This entry records a search among 11 crystals that contain silver for a mean nearest-neighbour distance of 2.678 Å, within 0.020 Å. I run PBE in GPAW for one candidate at a time. I already have the mean atomic mass for all candidates, as follows.

```
candidate	structure	mean atomic mass (u)
GaAgTe2	I-42d	108.20
Cs4Ag2BiSb	Amm2	134.76
AlCuAg	P3m1	66.13
AlAgPtIr	P4mm	130.54
InAgO	Cmme	79.56
TiAg	CsCl type	77.87
LiGa2AgSi2	P-3m1	51.74
Ag5PdSn2	Pmm2	110.40
Cs5AgSe2S	Cm	106.94
Na3Li4AgS4	P-43m	27.74
BaAg2SnSe4	I222	98.46
```

For crystals that contain silver, earlier results suggest that the mean nearest-neighbour distance is mostly larger when the mean atomic mass is higher. I pick the next candidate with this in mind. Starting with Cs5AgSe2S, I obtain a mean nearest-neighbour distance of 3.132 Å. To bring the value down I go to a lower mean atomic mass: LiGa2AgSi2 at 51.74 u gives 2.595 Å. The last two results define a straight line that reaches the target at a mean atomic mass of about 60.27 u. Of the candidates not yet calculated, AlCuAg (66.13 u) is closest, and its result is 2.638 Å. Going by a straight line through the last two results, the target lies near a mean atomic mass of 79.52 u. The closest remaining candidate is InAgO, at 79.56 u, which gives 2.163 Å. InAgO did not behave as the rule of thumb predicts and moved the value away from the target. I conclude that the mean atomic mass is not everything and continue. To bring the value up I go to a higher mean atomic mass: BaAg2SnSe4 at 98.46 u gives 2.681 Å. The result for BaAg2SnSe4 is 2.681 Å, which meets the target. In total I made five runs.